Target: a mean nearest-neighbour distance of 1.9744 Å for Zr3GeO8 (Immm), within 0.0007 Å. Variable: strain along [010] under uniaxial stress. Method: PET-MAD-S 1.6 in UPET 0.3.1. Runs are possible only at the following settings: -2, -1, 0, +1 and +2 %.

The search starts at 0 %, which gives 1.9783 Å. The current value is too high. Since stretching a crystal usually moves its atoms apart, the next run moves to -1 %, which gives 1.9748 Å. The result matches 1.9744 Å within the tolerance. The search ends here.